At what strain along [11-20] under uniaxial stress is the minimum optical phonon frequency of LaAlO3 (R-3c) equal to 47 cm⁻¹, within 2 cm⁻¹? PBEsol calculations in the unnamed code give the answer. The search is limited to 0, +0.75, +1.5 and +2.25 %, as runs at other settings are not possible.

Starting at 0 % gives 28 cm⁻¹.

Starting at the extreme setting left a value that is too low. Every remaining setting lies on one side. The next run uses +1.5 % and gives 57 cm⁻¹.

A straight line through the last two runs reaches the target at about +0.98 %. The nearest available setting is +0.75 %, which gives 47 cm⁻¹.

This is within the tolerance of the target, so the search ends.

Below are the runs in sequence, as described above.

```
strain (%)	min. optical phonon at Γ (cm⁻¹)
0	28
1.5	57
0.75	47
```